**The maximum atomic spin moment of crystals that contain nickel and the search for a target value**

We look among 12 crystals that contain nickel for one with a maximum atomic spin moment of 1.1 μB, within 0.1 μB. The maximum atomic spin moment is calculated with PBE in VASP, one candidate after another.

We begin from the mean nearest-neighbour distance of the candidates, taken from earlier calculations and given in the table that follows.

```
candidate              mean nearest-neighbour distance (Å)
FeNi3CuPt3 (P-4m2)                                    2.59
GdNiSb (half-Heusler)                                 2.78
CoNi2Cu (Cmmm)                                        2.50
NiO (I-4m2)                                           1.94
Fe2CoNi4Pd (C2/m)                                     2.53
Na5NiSO2 (P4/mmm)                                     2.21
Ni2H (R-3m)                                           1.83
CoNi3B2 (Fmm2)                                        2.12
MnNi2Pt (C2/m)                                        2.59
Sr2CoNiO5 (P4/mmm)                                    2.04
NiCuS2 (P-6m2)                                        2.18
MnFeNi5Pd (Amm2)                                      2.50
```

Among crystals that contain nickel, a larger mean nearest-neighbour distance mostly goes with a larger maximum atomic spin moment, as earlier results show. This tells us which candidates to try first.

We begin with Sr2CoNiO5, whose maximum atomic spin moment comes out at 2.3 μB. This is too high, so the next candidate should have a smaller mean nearest-neighbour distance. We take Ni2H, with a mean nearest-neighbour distance of 1.83 Å, and obtain 0.2 μB. A straight line through the last two results puts the target at a mean nearest-neighbour distance of about 1.92 Å. Of the candidates left, NiO comes nearest, at 1.94 Å, and it gives 1.1 μB. NiO meets the target with 1.1 μB, after three runs.